A target effective hole mass among crystals that contain tin

Among 11 crystals that contain tin, one with an effective hole mass of 1.7 mₑ, within 0.1 mₑ, is wanted. Calculations with PBEsol in the unnamed code treat one candidate at a time.

Previous calculations supply the band gap for all candidates. They are listed below.

```
candidate           structure  band gap (eV)
SiGeSn2O8                Imm2           1.68
MgGaInSnN4                 Pm           0.52
Zr2SiSnO8                 P-1           2.72
TiSnO3       cubic perovskite           0.99
ZrSnO3                   P4mm           1.28
MgZnSn6O8                  P1           0.93
Hf2GeSnO8                Immm           1.97
ZrSnPb2O6                Amm2           2.34
Mg2GeSnAsP3                P1           1.25
MgSn2Pb3Te6              C2/m           0.48
Ti2GeSnO8                Pmmm           1.37
```

Earlier work on crystals that contain tin shows a common tendency. Those with the larger band gap mostly also have the larger effective hole mass. The next candidate is chosen with this in mind.

Starting with MgZnSn6O8, we obtain 1.0 mₑ.

The value lies below the target. A larger band gap is called for, and Ti2GeSnO8, at 1.37 eV, gives 1.6 mₑ.

The result falls within the tolerance around the target. This crystal is therefore the one looked for, found after two runs.